**Finding the pressure that gives YNiSb (half-Heusler) a set mean nearest-neighbour distance**

Goal: a mean nearest-neighbour distance of 2.723 Å ± 0.001 Å for YNiSb (half-Heusler), by varying the pressure. Calculations: PBEsol, CP2K. The available settings are 0, 1, 2 and 3 GPa, and no others.

At 0 GPa: 2.732 Å.

Because pressure usually brings the atoms closer together, a value that is too high calls for 1 GPa. Result: 2.723 Å. The result is close enough to 2.723 Å, so the search is complete after two runs.